We searched for the biaxial strain in the (001) plane that gave In2AsP (F-43m) a mean nearest-neighbour distance of 2.563 Å, within 0.001 Å. The calculations used PET-OMat-S+D3(BJ) in UPET. The answer had to come from runs at -2.4, -1.6, -0.8 and 0 %. Those were the only settings allowed.

We started at -1.6 %. The result was 2.569 Å. So far the result was too high. It is known that stretching a crystal usually moves its atoms apart. That pointed to -2.4 % as the next setting. The run gave 2.563 Å. That fell within the tolerance. No further run was needed.